# Finding the biaxial strain in the (110) plane that gives TiSiC2 (P-4m2) the wanted density

I want to know at which biaxial strain in the (110) plane the density of TiSiC2 (P-4m2) comes to 3.43 g/cm³, within 0.01 g/cm³. To find out, I run PET-OMat-S calculations in UPET 0.3.1. For this question, I am limited to -2, -1, 0, +1 and +2 %.

I begin at 0 %, which gives 3.47 g/cm³. My result is too high at this point. Since stretching a crystal usually lowers its density, the next setting should be +1 %. It gives 3.45 g/cm³.

A linear estimate based on the last two runs gives about +2.0 %. Since +2 % is the nearest setting available, I run it and find 3.43 g/cm³. This is within the tolerance, so the search ends here.